Search among crystals of space group P-3m1 for a target minimum direct gap

The task is to find, among 10 crystals of space group P-3m1, one with a minimum direct gap of 1.5 eV within 0.1 eV. The minimum direct gap is calculated with LDA in GPAW 26.7.0, candidate by candidate. The table lists the volume per atom of each candidate as obtained in earlier calculations.

| candidate | volume per atom (Å³) |
|---|---|
| HfSnS4 | 21.2 |
| SrCd2As2 | 24.1 |
| Y2Se3 | 24.9 |
| MoTeSe | 21.5 |
| MgAl2C2 | 11.1 |
| Zn2Al2S5 | 16.6 |
| LaLuSc2O6 | 13.5 |
| BeSe | 17.5 |
| BaCd2P2 | 24.0 |
| LaSc2BiO6 | 14.2 |

Earlier results show that for crystals of space group P-3m1 the volume per atom and the minimum direct gap mostly move in opposite directions: a larger volume per atom, a smaller minimum direct gap. The choice follows this rule.

LaLuSc2O6 comes first and gives 3.0 eV.

Above target. The next candidate, HfSnS4, has a larger volume per atom of 21.2 Å³ and gives 1.4 eV.

This crystal is therefore the one looked for. Search complete after two runs.